Among 10 sheets that contain indium, the aim is to find a crystal with a band gap of 2.1 eV, within 0.1 eV. Each candidate is calculated in turn, using r2SCAN in the unnamed plane-wave code.

The following table gives the mean nearest-neighbour distance of the candidates, taken from calculations made earlier.

| candidate | mean nearest-neighbour distance (Å) |
|---|---|
| InClO | 2.2695 |
| Ga2In2Te2SeS | 2.5187 |
| Ga3InS4 | 2.3555 |
| InBiTe3 | 2.9929 |
| Ga2In2TeSe3 | 2.5824 |
| Ga2In2Te3Se | 2.6644 |
| AlGa2In3Se6 | 2.5485 |
| In3BiTe4Se2 | 2.8289 |
| In2Te3 | 2.9314 |
| GaIn3Te4 | 2.7350 |

Since, among sheets that contain indium, the band gap has mostly been smaller where the mean nearest-neighbour distance is larger, the workflow takes this into account when choosing the next candidate.

For Ga2In2Te3Se, the first crystal calculated, the band gap is 1.8 eV. With the last result too low, Ga2In2TeSe3 is chosen next for its smaller mean nearest-neighbour distance of 2.5824 Å. Its calculation gives 1.8 eV. Since the result lies below the target, a crystal with a smaller mean nearest-neighbour distance is taken next: AlGa2In3Se6, at 2.5485 Å, which gives 2.1 eV. This crystal satisfies the target within the tolerance, which ends the search after three runs.